# Finding the pressure that gives YAlO3 (R-3) a target volume per atom

The task is to find the pressure at which YAlO3 (R-3) has a volume per atom of 10.808 Å³, to within 0.020 Å³. The calculations use AM05 in SIESTA 5.4.2. The available settings are 0, 2, 4 and 8 GPa, and no others can be used for a run.

At 0 GPa, the starting point, the result is 11.281 Å³. So far the result is too high. We know that pressure lowers the volume per atom, and this tells us which side to move to. The next setting is 4 GPa, and it gives 11.030 Å³. A straight line through the last two runs reaches the target at about 7.5 GPa. The nearest setting available is 8 GPa, and it gives 10.800 Å³. This is close enough to 10.808 Å³, so the search is complete after three runs.